Pressure required for a target lattice parameter c in Zr3WMo2N6 (P3m1)

For Zr3WMo2N6 (P3m1), the pressure giving a lattice parameter c of 16.931 Å, within 0.008 Å, is located through PET-MAD-S 1.6 calculations in UPET 0.3.1. Runs are possible only at 0, 5, 10, 15 and 20 GPa.

A first calculation at 0 GPa yields 17.084 Å.
Pressure usually shortens the lattice parameters. As the value is too high, 5 GPa is the next setting to try. It gives 17.039 Å.
The last two runs, joined by a straight line, meet the target at roughly 17.0 GPa. The next run is at 15 GPa: 16.951 Å.
The last step went the right way but not far enough. The next run, at 20 GPa, gives 16.910 Å.
Look at 15 GPa and 20 GPa. No other setting lies between them. The target of 16.931 Å falls between their results. But both results miss the tolerance. So the search ends with 15 GPa as the closest, at 16.951 Å. Drawing a straight line between the two results gives about 17.4 GPa.

All runs are collected in the following table in the order of execution.

```
pressure (GPa)   c (Å)
0               17.084
5               17.039
15              16.951
20              16.910
```